Here the task is to find which pressure gives TaCoRhRu (Pmmm) a lattice parameter a of 3.7575 Å, within 0.0020 Å, and PET-OMat-S calculations in UPET 0.3.1 do the work. What we have to work with is a fixed set of settings, namely 0, 2.5, 5 and 7.5 GPa.

We start at 0 GPa, which gives 3.7683 Å.

What we have so far is too high. Physics helps here: pressure usually shortens the lattice parameters. Following that, the next setting is 5 GPa, and it gives 3.7465 Å.

Following a straight line through the last two results lands us near 2.5 GPa. Running at the closest setting, 2.5 GPa, we get 3.7573 Å.

That is within the tolerance of the target, so the search stops here.

Putting it all in one place, the table shows the runs from above in the same order as they were carried out.

| pressure (GPa) | a (Å) |
|---|---|
| 0 | 3.7683 |
| 5 | 3.7465 |
| 2.5 | 3.7573 |